## Finding the biaxial strain in the (11-20) plane that gives BP (wurtzite) a chosen shear modulus

The question is which biaxial strain in the (11-20) plane gives BP (wurtzite) a shear modulus of 171.7 GPa, with a tolerance of 0.3 GPa. Runs with PBEsol in Quantum ESPRESSO settle it. The calculations cover only the settings -3.6, -2.4, -1.2 and 0 %.

We start the search at 0 %, which gives 163.7 GPa. An extreme setting starts the search, and its result falls short of the target. This leaves candidates on one side only. Among them, −2.4 % comes next and gives 171.7 GPa. With this value inside the tolerance, the search stops. It takes two runs in all.